For AgHgAsS3 (Cc), the goal is a minimum direct gap of 2.198 eV within 0.010 eV, and HSE06@PBE calculations in GPAW 26.7.0 are used to find the biaxial strain in the (010) plane that achieves it. The calculations start from structures that had already been relaxed with r2SCAN. Because the runs could be performed only at -1.6, -0.8, 0, +0.8 and +1.6 %, the search for the wanted value is restricted to these settings.

Starting at 0 %, the calculation returns 2.260 eV. This is too high, and a single run does not show which way to go, so a second run is made at -0.8 %. It gives 2.196 eV. This lies within the tolerance, so the search ends here. An interpolation between the runs places an exact value of 2.198 eV at roughly -0.775 %.